Which pressure gives In2TeC (R-3m) a mean nearest-neighbour distance of 2.613 Å, within 0.001 Å? To find out, we ran PBE calculations in VASP at several settings. We were able to run the calculations at 0, 0.5, 1 and 1.5 GPa, and at no other settings.

We begin at 0 GPa, which yields 2.629 Å. Because pressure usually brings the atoms closer together, a result that is too high tells us which side of the range to try next. We therefore choose 1 GPa and obtain 2.617 Å. Based on a linear estimate through the last two runs, the target should lie at about 1.33 GPa. At 1.5 GPa, the nearest available setting, the result is 2.612 Å. The result is close enough to the target of 2.613 Å, and the search stops after three runs.